We search 9 crystals of space group Pmn2_1 for one with a density of states near the Fermi level of 0.628 states/eV per atom, within 0.006 states/eV per atom. Each candidate is calculated separately with PBEsol in the unnamed plane-wave code.

Earlier calculations provide the following values of volume per atom for the candidates.

| candidate | volume per atom (Å³) |
|---|---|
| ZrTiSn2 | 21.03 |
| CoCuGe2 | 13.47 |
| FeCoB2 | 7.62 |
| GaPd2Sb | 17.44 |
| ZrPtGe2 | 17.38 |
| CoAgGe2 | 15.17 |
| SiGe2Pb | 25.80 |
| PdPtSiGe | 15.36 |
| CoAgSi2 | 13.72 |

Among crystals of space group Pmn2_1, volume per atom and density of states near the Fermi level mostly move in opposite directions: a larger volume per atom tends to mean a lower density of states near the Fermi level. This guides our choice. The search begins with CoCuGe2. The result is 0.396 states/eV per atom. This is too low, so we pick a crystal with a smaller volume per atom: FeCoB2, at 7.62 Å³. It gives 0.631 states/eV per atom. That is the crystal we were after. The search ends.